Candidates: 10 crystals of space group P4/mmm. Target minimum direct gap: 1.93 eV, within 0.06 eV. Method: revPBE in Quantum ESPRESSO 7.5, one candidate at a time. All crystal structures come from an earlier relaxation with PBE. For every candidate, the mean atomic mass is already known:

| candidate | mean atomic mass (u) |
|---|---|
| Ba2ScNbO6 | 50.9 |
| HfTiPb2O6 | 73.7 |
| TaHO2 | 53.5 |
| HfSn2Pb3O9 | 78.8 |
| Ca2ScNbO6 | 31.4 |
| TaBrO2 | 73.2 |
| TiSnPb2O6 | 67.7 |
| TaO2F | 58.0 |
| Sr2TiPbO6 | 52.6 |
| TaClO2 | 62.1 |

The choice is guided by earlier results for crystals of space group P4/mmm. There, a higher mean atomic mass usually means a larger minimum direct gap.

The opening candidate, TaBrO2, yields 2.08 eV.

The result exceeds the target. So the search moves to a lower mean atomic mass, picking TiSnPb2O6 (67.7 u). The result is 1.90 eV.

This is the crystal sought. The search ends.